Search over number of layers for the electron affinity of ZrS2 (CdI2 type)

At which number of layers does the electron affinity of ZrS2 (CdI2 type) reach 5.434 eV, within 0.006 eV? Calculations with PBE+D3(BJ) in GPAW answer this. Runs are available only at 1, 2, 3 and 5 layers.

Starting at 2 layers gives a value of 5.374 eV.
This is too low, and one run does not show which way to go. A second run at 5 layers gives 5.434 eV.
The value is close enough to the target, so no further run is needed. The search took two runs.